Here the question is at what biaxial strain in the (110) plane the effective electron mass of ZrO2 (P4_2/nmc) comes to 0.99 mₑ within 0.01 mₑ, and it is answered by mBJ calculations run in VASP. The geometries used here come from an earlier relaxation with PBE. Runs are restricted to -3.6, -2.4, -1.2 and 0 %.

A value of 0.93 mₑ is obtained in the first run, at -3.6 %.

Here the opening run sat at a limit of the range and came out too low. The search therefore turns to the remaining side, where -1.2 % gives 0.99 mₑ.

The result meets the target of 0.99 mₑ within the tolerance, which ends the search.